Using LDA in GPAW, we searched for the strain along [0001] under uniaxial stress that brings the minimum direct gap of TiSiC2 (R3m) to 1.291 eV, with a tolerance of 0.006 eV. The structures used here were relaxed beforehand with PBE. The set of settings we were able to run comprises -2, -1, 0, +1 and +2 % and nothing else.

A first run at -2 % yielded 1.373 eV. Since the first result was too high and had come from a setting at the edge of the range, every remaining candidate lay on a single side of it. The search moved to 0 %, and this run gave 1.315 eV.

From a linear estimate based on the last two runs we expected the target at about +0.8 %, so we ran at +1 %, the closest setting available, and obtained 1.289 eV. The result matches the target of 1.291 eV within the tolerance, and with three runs made the search was finished.